We want to find the pressure at which AlGa2InSb4 (Pmm2) has a band gap of 0.876 eV, within 0.020 eV. To find it, we use calculations with r2SCAN, carried out in the unnamed code. Calculations are available only at the following settings: 0, 2, 4 and 6 GPa.

At 0 GPa, the first calculation gives 0.545 eV. Since the first run already sat at one end of the range of settings and its value was too low, the remaining candidates all lie on one side of it. Of these, 4 GPa comes next, and it gives 0.889 eV. This is within the tolerance of the target, so the search ends here.